This search looks for a crystal with a mean nearest-neighbour distance of 2.4952 Å, within 0.0300 Å, among 11 crystals that contain phosphorus. The mean nearest-neighbour distance is calculated with r2SCAN in VASP 6.6.1, one candidate at a time. The search uses the known mean atomic mass of each candidate, given below.

```
candidate   structure  mean atomic mass (u)
InPO4            Pnma                 34.96
Al3InP4         P-43m                 39.96
K2BaMgP2O8      P-3m1                 30.70
AlGaAsP          Pmm2                 50.65
Ag6AsPO6           R3                 60.65
MgSnP2C2         Pmm2                 38.16
GaBP2           P-3m1                 35.62
Cu3PS4         Pmn2_1                 43.73
Ga3SbAs2P2         Cm                 67.84
K4BeAsP           R3m                 38.76
MgZnPI           Pmm2                 61.89
```

The choice of candidates is guided by earlier results for crystals that contain phosphorus. In these, the mean nearest-neighbour distance is mostly larger when the mean atomic mass is higher. The first calculation is for GaBP2. The mean nearest-neighbour distance is 2.1918 Å. This result is too low. The next candidate therefore has a higher mean atomic mass. It is Cu3PS4, with a mean atomic mass of 43.73 u. Its result is 2.1512 Å. The rule of thumb fails for Cu3PS4, whose result moved away from the target. This shows that the mean atomic mass does not explain everything. The search proceeds. Since the value is too low, the next crystal needs a higher mean atomic mass. MgZnPI has a mean atomic mass of 61.89 u. Its calculated value is 2.4767 Å. This crystal meets the tolerance. The search among candidates is complete.